Among 8 films with (0001) faces, I looked for one with a surface energy of 0.161 J/m² (within 0.020 J/m²), calculating the candidates one after another with PET-OMAD-S in UPET.

From earlier calculations, the mean nearest-neighbour distance of each candidate is already known:

```
candidate       crystal structure    film  mean nearest-neighbour distance (Å)
ScHf3(0001)              P6_3/mmc   7.6 Å                               3.0327
GeO2(0001)                 P3_121  11.6 Å                               1.7427
Al3In(0001)              P6_3/mmc  10.3 Å                               2.9049
SrIn3(0001)              P6_3/mmc   5.0 Å                               3.1991
Mg3Sn(0001)              P6_3/mmc  12.9 Å                               3.0914
RbMo3Te3(0001)             P6_3/m   9.1 Å                               2.8127
Pb(0001)                      hcp  11.7 Å                               3.3652
Rb3Sb(0001)              P6_3/mmc   5.6 Å                               3.7245
```

In earlier results for films with (0001) faces, those with a larger mean nearest-neighbour distance have mostly had a lower surface energy, and this guides the choice here.

First up is GeO2(0001), with a result of 0.579 J/m². That is too high, so the next candidate should have a mean nearest-neighbour distance that is larger: RbMo3Te3(0001), with 2.8127 Å. It gives 0.756 J/m². This is a step away from the target for RbMo3Te3(0001), which the rule of thumb did not predict, so the mean nearest-neighbour distance is not the whole story. The search continues with the remaining candidates. Being too high, this calls for a candidate with a mean nearest-neighbour distance that is larger. Rb3Sb(0001), at 3.7245 Å, gives 0.158 J/m². The result for Rb3Sb(0001) is 0.158 J/m², close enough to 0.161 J/m², so the search stops there after three runs.